**Matching a wanted density of states near the Fermi level across crystals that contain ruthenium**

The task: find one of 13 crystals that contain ruthenium whose density of states near the Fermi level is 0.463 states/eV per atom, within 0.040 states/eV per atom. We calculate candidates one by one with SCAN in VASP 6.6.1. We already know the mean atomic mass for each candidate:

| candidate | mean atomic mass (u) |
|---|---|
| Hf2RuWN4 (Pmmm) | 87.24 |
| Sc3Al3Ga2Ru (P-62m) | 50.70 |
| NiCuRu (Imm2) | 74.44 |
| ZrRu (CsCl type) | 96.15 |
| Al4Ir2Ru2Mo (P3m1) | 87.83 |
| RuSi (CsCl type) | 64.58 |
| TaCo2Ru (P4/mmm) | 99.97 |
| NbRuN2 (P4/mmm) | 55.50 |
| TiNbRuN3 (P3m1) | 47.31 |
| V2RuMo (Heusler) | 74.73 |
| RhRu (R-3m) | 101.99 |
| YRuBi (half-Heusler) | 132.99 |
| RuW (WC type) | 142.45 |

Earlier data on crystals that contain ruthenium show a trend. Those with a higher mean atomic mass mostly also have a higher density of states near the Fermi level. We let this trend guide the search.

The search begins with Al4Ir2Ru2Mo, at a density of states near the Fermi level of 0.703 states/eV per atom. This is too high. So we pick a crystal with a lower mean atomic mass: NiCuRu, with 74.44 u. It gives 1.338 states/eV per atom. Against expectation, NiCuRu takes us further from the target. Other factors besides the mean atomic mass matter. We keep searching. We need a lower value, so we move to a lower mean atomic mass. TiNbRuN3 has 47.31 u and gives 0.310 states/eV per atom. Fit a straight line to the last two results. The target sits at a mean atomic mass of about 51.35 u. Sc3Al3Ga2Ru, with 50.70 u, is the best match left and yields 0.493 states/eV per atom. This is within the tolerance of the target, and the search stops after four runs.